Using HSE06@PBE in GPAW 26.7.0, we vary the biaxial strain in the (0001) plane for Ga3InSeS3 (P3m1) until its minimum direct gap comes to 1.711 eV, within 0.030 eV. Structure relaxation had been done separately, with PBE+D3(BJ). We can run the calculations at -0.8, 0, +0.8 and +1.6 %, and at no other settings.

We start at +1.6 % and obtain 1.536 eV. Since the first run already used a setting at the edge of the range and gave too low a value, only one direction is left. The run with +0.8 % gives 1.725 eV.

This meets the target of 1.711 eV within the tolerance, so no further runs are needed. In total the search took two runs. If we interpolate between the runs, 1.711 eV itself corresponds to about +0.859 %.